## A search for Young's modulus among crystals of space group P-3m1

Which of 11 crystals of space group P-3m1 has a Young's modulus of 206.6 GPa, within 10.0 GPa? The Young's modulus is calculated with PET-OMat-S in UPET 0.3.1, one candidate at a time. The table below shows each candidate's mean nearest-neighbour distance, as found in earlier calculations.

```
candidate    mean nearest-neighbour distance (Å)
TlIr2Pb2                                    2.89
TlIr2Ge2                                    2.51
Fe5CoSe6                                    2.54
MnCrP2                                      2.32
HfTiVN3                                     2.14
Ni2Pd                                       2.51
LiCu4S4                                     2.27
TiNb3Al2Ru6                                 2.68
Sc5RuN6                                     2.23
Co6Cu                                       2.45
BaSrLi2Bi2                                  3.13
```

For crystals of space group P-3m1, earlier data suggest the mean nearest-neighbour distance and the Young's modulus mostly move in opposite directions: a larger mean nearest-neighbour distance usually means a lower Young's modulus. This steers the search. The first candidate is HfTiVN3, with a Young's modulus of 344.2 GPa. That is too high, so a crystal with a larger mean nearest-neighbour distance is next: TlIr2Ge2, whose mean nearest-neighbour distance is 2.51 Å. It gives 57.8 GPa. Joining the last two results with a straight line suggests a mean nearest-neighbour distance near 2.32 Å. Among those left, MnCrP2 is nearest with 2.32 Å. It comes out at 218.1 GPa. The result is above the target. Moving to a larger mean nearest-neighbour distance, we try Co6Cu (2.45 Å), which gives 213.5 GPa. This crystal fits the target, and the search ends here.